**Finding the strain along [11-20] under uniaxial stress that gives Mo2Te3Se (P3m1) a chosen band gap**

Using GLLB-SC in GPAW, we search for the strain along [11-20] under uniaxial stress that gives Mo2Te3Se (P3m1) a band gap of 0.953 eV, within 0.007 eV. The crystal structures had been relaxed with rev-vdW-DF2 before these calculations. At settings other than 0, +0.5, +1 and +1.5 %, no runs could be done.

A first run at 0 % results in 0.969 eV.

With the first run at the limit of the range and its value too high, only the settings on the far side were left to try. +1 % came next and gave 0.888 eV.

The target lies between the results at 0 % and +1 %, so the next run is at +0.5 %, between them. It gives 0.932 eV.

The neighbouring settings 0 % and +0.5 % gave results on either side of 0.953 eV, but neither came within the tolerance. The closer of the two was 0 %, with 0.969 eV. A straight line between the two results reaches 0.953 eV at about +0.22 %.